The aim is to find, among 13 crystals that contain mercury, a crystal whose maximum zone-centre phonon frequency without LO shift is 371 cm⁻¹ within 9 cm⁻¹. We use Stillinger-Weber in LAMMPS and calculate one candidate at a time.

The bulk modulus of each candidate is known from previous calculations and is given in the table.

```
candidate      structure  bulk modulus (GPa)
HgSe         zinc blende               51.60
Hg6TeS5             P31m               63.37
CdHgS2            Pmn2_1               64.66
Zn2CdHgTe4           I-4               47.55
Zn3HgSe4              Cm               67.10
Zn3HgTeS3             Cm               85.53
Cd3HgTe3S           P3m1               46.53
Hg4TeSe3              Cm               48.71
CdHgS2             P-4m2               64.67
Zn3Cd2HgS6          P3m1               81.14
CdHg3TeS3           P3m1               58.27
ZnHgTeS            P-4m2               67.23
ZnCd2Hg3Te6         P3m1               44.50
```

Earlier results for crystals that contain mercury show that those with a higher bulk modulus mostly have a higher maximum zone-centre phonon frequency without LO shift. This guides the choice of candidates.

We start with Zn3Cd2HgS6, which gives 451 cm⁻¹. The result is above the target. Next is ZnHgTeS, with a lower bulk modulus of 67.23 GPa, which gives 413 cm⁻¹. From the last two results, a linear estimate suggests a bulk modulus of about 51.86 GPa. We take HgSe, the nearest remaining crystal at 51.60 GPa, and get 216 cm⁻¹. Linear estimation from the last two results points to a bulk modulus of about 63.90 GPa. Next is Hg6TeS5, closest at 63.37 GPa, giving 347 cm⁻¹. A straight line through the last two results puts the target at a bulk modulus of about 65.53 GPa. Of the crystals left, CdHgS2 (P-4m2) comes nearest, at 64.67 GPa, and gives 368 cm⁻¹. This crystal is the one we were looking for.